**Search among crystals that contain barium for a given minimum direct gap**

Problem: which of 10 crystals that contain barium has a minimum direct gap of 3.61 eV, within 0.20 eV? The minimum direct gap is calculated with HSE06 in VASP 6.6.1, one candidate at a time.

The mean atomic mass is already known for each candidate and is listed below.

```
candidate          structure  mean atomic mass (u)
BaSnO3                   R-3                 60.81
BaSrGe2O6              Fm-3m                 46.62
Ba3Zr2TiO9             P-3m1                 52.42
Ba3Zr2HfO9             P-3m1                 61.13
Ba2GaIn3O8                P3                 58.35
BaSnO3      cubic perovskite                 60.81
BaSrPb2O6               Imm2                 73.53
Ba2Ca2BiPS              I4mm                 89.55
Ba2MgAs2              Cmc2_1                 89.76
BaSiF6                  R-3m                 34.93
```

Among crystals that contain barium, a higher mean atomic mass has mostly gone with a smaller minimum direct gap in earlier results. The search uses this as a guide. We start with BaSrPb2O6. The result is 0.89 eV. Too low. Next is a crystal with a lower mean atomic mass, namely Ba2GaIn3O8 (58.35 u), which gives 3.18 eV. A line through the last two points meets the target at a mean atomic mass of about 55.50 u. Ba3Zr2TiO9, with 52.42 u, lies closest and yields 4.32 eV. The search ends without a match. From the results so far and the rule that guided the search, the wanted crystal should have a mean atomic mass between 52.42 u and 58.35 u, but none of the untried candidates falls in that interval. The closest result was that of Ba2GaIn3O8, at 3.18 eV.